### A search over crystals that contain lead for a given elastic constant C44

Using SevenNet-0 in SevenNet, the elastic constant C44 of 11 crystals that contain lead is calculated one at a time until one comes to 59 GPa, within 3 GPa. From earlier calculations, the volume per atom of each candidate is already known. Here they are:

| candidate | structure | volume per atom (Å³) |
|---|---|---|
| HfSnPb2O6 | P4/m | 14.090 |
| SrSn2PbO6 | P4/mmm | 13.963 |
| TiNbPb2O6 | P4/mmm | 13.273 |
| ZrSnPb2O6 | P4/mmm | 14.477 |
| YGaPb | P-62m | 25.125 |
| BaPbBr2F2 | R-3m | 29.373 |
| CsTlPb2F6 | R3 | 22.549 |
| SrTi2PbO6 | Fm-3m | 12.397 |
| Ba2Hf3PbO9 | P4/mmm | 14.678 |
| YbPbTe2 | R-3m | 33.820 |
| LaPbO | P4/nmm | 25.280 |

Among crystals that contain lead, a larger volume per atom has mostly gone with a lower elastic constant C44 in earlier results. That helped decide which candidate to try.

The first calculation, for YGaPb, gave 7 GPa.

That is too low, so the next candidate has a smaller volume per atom: TiNbPb2O6, with 13.273 Å³. It gave 60 GPa.

With 60 GPa, TiNbPb2O6 meets the target of 59 GPa. In all, this took two runs.